## Screening crystals that contain hafnium by formation energy

To find a crystal with a formation energy of -0.63 eV/atom (within 0.10 eV/atom) among 11 crystals that contain hafnium, I ran PBEsol calculations in Quantum ESPRESSO 7.5, one candidate after another. Earlier calculations already give us the mean nearest-neighbour distance for every candidate, listed here:

\begin{tabular}{lrr}
\hline
candidate & structure & mean nearest-neighbour distance (Å) \\
\hline
SrMgHfTiO6 & Pmm2 & 1.9928 \\
HfWO5 & C2 & 1.8880 \\
HfSnPb2O6 & P4/mmm & 2.2066 \\
ZrHfCN & P3m1 & 2.2639 \\
KLaHfTiO6 & Pm & 2.0927 \\
ZrHfCrN3 & P3m1 & 2.1568 \\
ZrHf3Mn8 & P3m1 & 2.5374 \\
CsHfTlF6 & P3m1 & 2.2002 \\
ZrHfCo4Si2Ge2 & Amm2 & 2.3515 \\
BaHfIr6Si4 & P6/mmm & 2.5371 \\
ZrHfTi2Nb2N6 & P3m1 & 2.1672 \\
\hline
\end{tabular}

Among crystals that contain hafnium, a larger mean nearest-neighbour distance usually goes with a higher formation energy, at least in earlier results. That steered which candidates I picked.

1. I started with KLaHfTiO6, which came out at -3.27 eV/atom.
2. Too low, so I moved to a crystal with a larger mean nearest-neighbour distance, namely ZrHf3Mn8 (2.5374 Å), which gave -0.29 eV/atom.
3. A linear estimate from the last two points suggests a mean nearest-neighbour distance of roughly 2.4867 Å. The closest remaining candidate is BaHfIr6Si4 at 2.5371 Å, which gave -0.63 eV/atom.

This crystal fits the target, so no further candidates needed checking.